Calculations with PBEsol in GPAW are made, candidate by candidate, to find which of 13 crystals of three elements reaches an elastic constant C11 of 348.3 GPa within 20.0 GPa.

Values of volume per atom from earlier calculations are available for all candidates. They are given below.

| candidate | volume per atom (Å³) |
|---|---|
| Mg3ZnSe4 (Pm-3m) | 19.8 |
| LiCd2Pt (Heusler) | 16.7 |
| BSbO4 (I-4) | 13.1 |
| MgHgS2 (P3m1) | 24.1 |
| ZrGeC2 (P3m1) | 14.1 |
| ZnSiN2 (R3m) | 10.5 |
| BaZrO3 (cubic perovskite) | 14.6 |
| CuPdSb2 (P-3m1) | 19.6 |
| ScNiP (half-Heusler) | 14.8 |
| Sc3HfN4 (Pm-3m) | 11.1 |
| LiAlAg2 (Heusler) | 15.2 |
| AlCoCu (half-Heusler) | 13.7 |
| HfTa2C3 (P-3m1) | 11.4 |

Earlier results for crystals of three elements show that those with a larger volume per atom mostly have a lower elastic constant C11. For crystals of three elements, this is used to guide the choice. For AlCoCu, the first candidate, an elastic constant C11 of 151.6 GPa is obtained. As the last value lies below the target, ZnSiN2, with a smaller volume per atom of 10.5 Å³, follows. It yields 336.9 GPa. The crystal sought is thereby found, and no further candidates are examined.